Finding a crystal with the wanted formation energy among crystals that contain tantalum

Using PBE in the unnamed plane-wave code, I went through 10 crystals that contain tantalum one at a time to find one with a formation energy of -2.48 eV/atom, allowing 0.10 eV/atom.

Each candidate's mean atomic mass was known in advance and is given here.

| candidate | structure | mean atomic mass (u) |
|---|---|---|
| LaScTa2O8 | Cm | 56.15 |
| TaCo3Ru3Mo | Pm | 94.61 |
| Ti2Ta2NbSi5 | R3m | 69.10 |
| SrLi2Ta2O7 | I4/mmm | 47.95 |
| TaRuO4 | Cmmm | 57.67 |
| Ta4SbAs3O16 | P2 | 55.26 |
| NaSr2Ta3O10 | P4/mmm | 56.32 |
| HfTaNb2C3 | R3m | 83.04 |
| TaInSn2O6 | P4/mmm | 62.92 |
| Ta2VMoO8 | Cm | 53.07 |

For crystals that contain tantalum, a higher mean atomic mass had mostly gone with a higher formation energy in earlier results. I chose candidates with that in mind. I started with TaCo3Ru3Mo, which gave -0.12 eV/atom. Since the value was too high, I went for TaInSn2O6, with a lower mean atomic mass of 62.92 u. It came out at -1.66 eV/atom. Joining the last two results with a straight line gave about 46.05 u for the mean atomic mass needed. I picked SrLi2Ta2O7 (47.95 u), the nearest one left, and got -2.80 eV/atom. A linear estimate from the previous two results put the target at a mean atomic mass near 52.15 u. Next was Ta2VMoO8, whose mean atomic mass of 53.07 u was the closest left, and it came out at -2.35 eV/atom. After four runs, I stopped the search with nothing found. The target was -2.48 eV/atom. The results and the search rule put the wanted mean atomic mass between 47.95 u and 53.07 u, and no candidate left untried had a mean atomic mass there. The nearest we got was Ta2VMoO8, with -2.35 eV/atom.